Search over share of Ga replaced by In for a prescribed lattice parameter a of Ga3As2P (Imm2)

This search determines the share of Ga replaced by In that brings the lattice parameter a of Ga3As2P (Imm2) to 4.2619 Å, within 0.0200 Å. Calculations use PET-OMat-S and are performed in UPET 0.3.1. Runs are available only at the following settings: 0, 33.3, 66.7 and 100 %.

First run: setting 0 %, result 4.0102 Å. First run: boundary setting, value too low. Consequently only one direction is open. The next run, with 66.7 %, returns 4.1992 Å. A straight line through the two most recent results crosses the target at approximately 89 %. Calculated at 100 %: 4.3218 Å. The search ends without a setting that satisfies the tolerance. Adjacent settings 66.7 % and 100 % bracket the target of 4.2619 Å, but both miss it by more than the tolerance. 100 % comes closest, with 4.3218 Å. By linear interpolation, the target would be reached at about 84 %.